Pressure needed for a given density in TaPtS4 (P2/m)

At which pressure does TaPtS4 (P2/m) reach a density of 7.020 g/cm³, within 0.020 g/cm³? Runs with optB88-vdW in CP2K answer this. The grid of settings is fixed at 0, 0.5, 1 and 1.5 GPa, so every run has to use one of these.

Starting at 0.5 GPa: 6.983 g/cm³. Current result: too low. Because pressure raises the density, 1 GPa is the setting to try next. The run gives 7.068 g/cm³. The target of 7.020 g/cm³ is bracketed by the neighbouring settings 0.5 GPa and 1 GPa, yet both results miss the tolerance. The nearer one is 0.5 GPa, giving 6.983 g/cm³. A straight line between them reaches 7.020 g/cm³ at about 0.72 GPa. No available setting meets the target.